# A target shear modulus among crystals of three elements

The task is to find which of 13 crystals of three elements has a shear modulus of 56.02 GPa, within 3.00 GPa. The shear modulus is calculated for one candidate at a time, with SevenNet-l3i5 in SevenNet 0.13.0.

Each candidate has already had its mean nearest-neighbour distance calculated, and these earlier results are summarised below.

```
candidate,mean nearest-neighbour distance (Å)
HfSi5N8 (Pm),1.7591
Mn6AlIn (Pm-3),2.2884
CaTaO3 (cubic perovskite),2.1789
LiMg2Au (R-3m),2.7479
HfGeS4 (I4_1/a),2.3566
Ti2Cr2C3 (C2/m),1.9984
Sc6AlN7 (C2/m),2.1832
SrScIr4 (F-43m),2.8237
RbBiF4 (R-3m),2.4192
MgZr2O5 (Cmcm),2.0528
Al4CuRu (R-3m),2.5251
Cr2GeO4 (spinel),2.0685
In3Sb2P (Pmm2),2.7218
```

Since earlier results for crystals of three elements show that a larger mean nearest-neighbour distance mostly comes with a lower shear modulus, we choose the next candidate with this in mind.

The search starts with In3Sb2P, for which the result is 17.46 GPa.

The result is too low, so we pick RbBiF4, which has a smaller mean nearest-neighbour distance of 2.4192 Å. Its calculation gives 18.38 GPa.

That is too low, so the next candidate should have a smaller mean nearest-neighbour distance: MgZr2O5, with 2.0528 Å, which gives 56.67 GPa.

This crystal satisfies the target of 56.02 GPa, which ends the search.